The task is to find which of 10 films that contain lead has a density of states near the Fermi level of 0.283 states/eV per atom, within 0.020 states/eV per atom. The density of states near the Fermi level is computed with PBEsol in GPAW, one candidate at a time.

From earlier calculations, the mean nearest-neighbour distance of each candidate is already known:

```
candidate         crystal structure                     film  mean nearest-neighbour distance (Å)
Ti6HgSn3Pb2(110)                  –   7 Å, Pb at the surface                                 2.84
PtPb(10-10)               NiAs type                    7.5 Å                                 2.75
Cu2Au2SnPb(001)                   –  13 Å, Pb at the surface                                 2.71
YGaPb(10-10)                  P-62m                   19.9 Å                                 2.85
GaSn2Pb2(100)                  P2/c                   18.3 Å                                 2.90
In2TlPb3(010)                     –  10 Å, Tl at the surface                                 3.31
Si2Ge3Pb(010)                  Imm2                    6.1 Å                                 2.47
BaPb(001)                      Cmcm                    9.6 Å                                 3.34
Ge2SnPb(100)                 Pmn2_1                    6.6 Å                                 2.71
RhPb(10-10)                  P6/mmm                   11.4 Å                                 2.73
```

Earlier results for films that contain lead show that those with a larger mean nearest-neighbour distance mostly have a higher density of states near the Fermi level. We use this to guide the choice of the next candidate.

Starting with In2TlPb3(010), we obtain 0.508 states/eV per atom. Since the value is too high, the next choice is GaSn2Pb2(100), whose mean nearest-neighbour distance of 2.90 Å is smaller. It yields 0.415 states/eV per atom. To bring the value down toward the target, we try a smaller mean nearest-neighbour distance. RhPb(10-10), at 2.73 Å, gives 0.598 states/eV per atom. RhPb(10-10) went the wrong way, contrary to the rule of thumb. Clearly the mean nearest-neighbour distance does not decide everything here, and we carry on. To bring the value down toward the target, we try a smaller mean nearest-neighbour distance. Si2Ge3Pb(010), at 2.47 Å, gives 0.274 states/eV per atom. This crystal meets the target of 0.283 states/eV per atom within the tolerance, so it is the one we were looking for, found after four runs.